# Selecting among crystals that contain gallium by density

The aim is to find, among 15 crystals that contain gallium, a crystal whose density comes to 4.5 g/cm³ within 0.1 g/cm³. The density of one candidate at a time is calculated with PBE+D3(BJ) in CP2K.

The table below gives the mean atomic mass of each candidate, which was already known before the search began.

```
candidate	structure	mean atomic mass (u)
Ga2InSb3	I-4m2	103.26
GaIn2Sb3	I-4m2	110.77
GaIn3Sb2P2	Fmm2	89.96
GaInP2	P-4m2	61.62
GaB3P2N2	Cm	24.01
Ga3AlN4	Pm	36.52
GaIn3Sb2P2	Amm2	89.96
GaIn2AsN2	Imm2	67.05
AlGa2P2N	P3m1	40.40
Ga4As3P	I-42m	66.83
GaTe	R3m	98.66
GaInSe3	R-3	84.29
AlGaO3	R3m	28.94
AlGaSbAs	R3m	73.35
LiGa	Fd-3m	38.33
```

For crystals that contain gallium, earlier results show that the mean atomic mass and the density mostly rise together, with a higher mean atomic mass usually meaning a higher density. This pattern guided which candidates were tried.

For GaIn2Sb3, the first crystal tried, the result is 5.5 g/cm³. That result is too high, so the next candidate is a crystal with a lower mean atomic mass: AlGaSbAs, whose mean atomic mass is 73.35 u. It gives 4.7 g/cm³. The last two results, joined by a straight line, point to a mean atomic mass of about 63.99 u. Since GaInP2 comes nearest among those left, with 61.62 u, it is calculated next and gives 4.5 g/cm³. That result matches the target of 4.5 g/cm³, so this crystal is the one that was sought.